**Searching crystals of space group Cm for a target minimum direct gap**

Which of 12 crystals of space group Cm has a minimum direct gap of 1.24 eV, within 0.05 eV? We calculate the minimum direct gap one candidate at a time with rVV10 in the unnamed plane-wave code. Previous calculations supply the volume per atom for all candidates. We list them here.

| candidate | volume per atom (Å³) |
|---|---|
| MoTeS | 22.8 |
| Mo5Te2Se8 | 22.5 |
| AlB2PN2 | 13.7 |
| Ge7SnTe8 | 30.0 |
| W3Te5Se | 25.9 |
| GaB2PN2 | 13.8 |
| Mg3GeO4 | 11.2 |
| Ga4Se3S | 24.8 |
| ZnSiSe3 | 24.6 |
| Sn4NClF4 | 22.0 |
| AlB2AsN2 | 14.5 |
| SnPbO2 | 19.1 |

Among crystals of space group Cm, a larger volume per atom mostly goes with a smaller minimum direct gap, according to earlier results. This guides which candidate we try. Our first calculation, for Sn4NClF4, yields 1.73 eV. Too high, so we pick W3Te5Se, with a larger volume per atom of 25.9 Å³, and get 0.94 eV. Fitting a straight line to the last two results gives about 24.4 Å³ for the volume per atom. The closest candidate left is ZnSiSe3 (24.6 Å³), which yields 0.35 eV. The result for ZnSiSe3 runs against the rule of thumb, so other factors besides the volume per atom play a part. Since the value is too low, we try Mo5Te2Se8, which has a smaller volume per atom (22.5 Å³). It gives 1.22 eV. This crystal matches the target of 1.24 eV, and the search ends.